The question is which pressure gives BaSrTi2O6 (Pm) a density of 5.38 g/cm³, within 0.01 g/cm³. It was answered by calculations with PBE in Quantum ESPRESSO 7.5. Calculations are available only at the following settings: 0, 2, 4 and 6 GPa.

A first calculation at 6 GPa yields 5.63 g/cm³.

The value so far is too high. Since pressure raises the density, the next setting to try is 4 GPa, which gives 5.56 g/cm³.

From the last two runs, a linear estimate places the target at about −1.1 GPa. At 0 GPa, the closest available setting, the result is 5.37 g/cm³.

That is close enough to the target of 5.38 g/cm³, and the search ends.